Here we search 10 crystals with the half-Heusler structure for a longitudinal speed of sound of 5.044 km/s, allowing 0.100 km/s either way. Every calculation is a PET-OMat-S run in UPET, made for one candidate before moving on. We start from the following table, which gives the known mean atomic mass of each candidate.

| candidate | mean atomic mass (u) |
|---|---|
| ZrPtGe | 119.6 |
| ZrNiGe | 74.2 |
| HfNiGe | 103.3 |
| TiCoAs | 60.6 |
| TiNiGe | 59.7 |
| TaIrGe | 148.6 |
| TbNiSb | 113.1 |
| VRuSb | 91.3 |
| NiCuPt | 105.8 |
| LuPtBi | 193.0 |

We are guided by earlier results for crystals with the half-Heusler structure: within this group, a higher mean atomic mass mostly goes with a lower longitudinal speed of sound. The search opens with LuPtBi, which gives 3.433 km/s. Since the value is too low, we choose ZrPtGe, with a lower mean atomic mass of 119.6 u, and obtain 4.671 km/s. A linear estimate from the last two results points to a mean atomic mass of roughly 97.5 u. Among those not yet tried, HfNiGe lies nearest with 103.3 u, and we obtain 4.970 km/s. This is the crystal we were looking for, so the search ends here.